## Determination of the biaxial strain in the (10-10) plane that yields a target volume per atom in SrRu2O6 (P-31m)

This section determines the biaxial strain in the (10-10) plane at which the volume per atom of SrRu2O6 (P-31m) equals 13.60 Å³ to within 0.02 Å³, using r2SCAN+rVV10 calculations in the unnamed code. Runs can be performed at -1.6, -0.8, 0, +0.8 and +1.6 % and at no other settings.

Starting at 0 %, the calculation returns 13.36 Å³. The current value is too low. It is known that stretching a crystal usually gives it more volume. The search therefore moves to +1.6 %, which yields 13.59 Å³. Since this is within the tolerance, the search terminates here, having required two runs.